## Finding the pressure that gives Rb2SnCl6 (Fm-3m) a set volume per atom

We want the pressure at which the volume per atom of Rb2SnCl6 (Fm-3m) reaches 26.62 Å³, within 0.10 Å³. PBEsol calculations in GPAW answer this. We restrict the search to the settings we can compute, which are 0, 0.5, 1, 1.5 and 2 GPa.

Run one uses 0 GPa and yields 28.35 Å³.

Physics points the way here: pressure lowers the volume per atom. With the value too high, we pick 0.5 GPa. The result is 27.44 Å³.

We draw a straight line through the last two results. It hits the target near 0.95 GPa. We run at 1 GPa, the closest setting, and get 26.69 Å³.

The result is within the tolerance, so no further run is needed.

Here are all the runs in order.

```
pressure (GPa)  volume per atom (Å³)
0                              28.35
0.5                            27.44
1                              26.69
```